Choice of share of O replaced by S for a target formation energy in Li4GeO4 (Cmcm)

The task in this entry is to find the share of O replaced by S at which the formation energy of Li4GeO4 (Cmcm) comes to −1.816 eV/atom, with a tolerance of 0.050 eV/atom. I use PBE in ABINIT. Calculations can be done at 0, 12.5, 50, 75 and 100 % and at no other settings.

The first run, at 0 %, gives −1.988 eV/atom.

The first run used a setting at one end of the available range, and its result was too low. Only the settings on one side of it are left, so I run 50 % next. It gives −1.437 eV/atom.

On a straight line through the last two runs the target lies at about 16 %, so I go to 12.5 %, the nearest setting on offer. It gives −1.822 eV/atom.

This result lies close enough to −1.816 eV/atom, and the search ends after three runs.